### Selecting a crystal from crystals that contain magnesium by its minimum direct gap

The minimum direct gap of 11 crystals that contain magnesium is to be calculated with PBEsol in VASP 6.6.1, one candidate at a time, until one meets 1.4 eV within 0.1 eV.

Values of the volume per atom from earlier calculations are available for all candidates and appear in the table that follows.

| candidate | volume per atom (Å³) |
|---|---|
| MgZn3Se4 (P-4m2) | 23.3 |
| MgV2O6 (C2/m) | 13.2 |
| MgZnSn2O4 (Pm) | 14.4 |
| Mg2HfTiO6 (Fm-3m) | 12.0 |
| MgHfO3 (Cmce) | 11.9 |
| SrMgHfTiO6 (Pmm2) | 13.0 |
| Mg3ZnTeSe2S (Amm2) | 25.8 |
| Mg2ZrSnO6 (I4/m) | 12.1 |
| MgCdSe2 (Pmn2_1) | 27.2 |
| Mg3SeS2 (P-6m2) | 18.6 |
| MgZnCd2O4 (Cm) | 14.0 |

Among crystals that contain magnesium, a larger volume per atom has mostly gone with a smaller minimum direct gap in earlier results, which helped direct the search.

The first calculation, for Mg3SeS2, yields 2.1 eV.

To bring the result down, we choose a crystal with a larger volume per atom, Mg3ZnTeSe2S at 25.8 Å³, which gives 0.8 eV.

A linear estimate from the last two results places the target near a volume per atom of 22.5 Å³, so we take MgZn3Se4, the closest remaining candidate at 23.3 Å³, which yields 1.5 eV.

Its value matches the target of 1.4 eV within the tolerance, so this crystal is the one the search was looking for.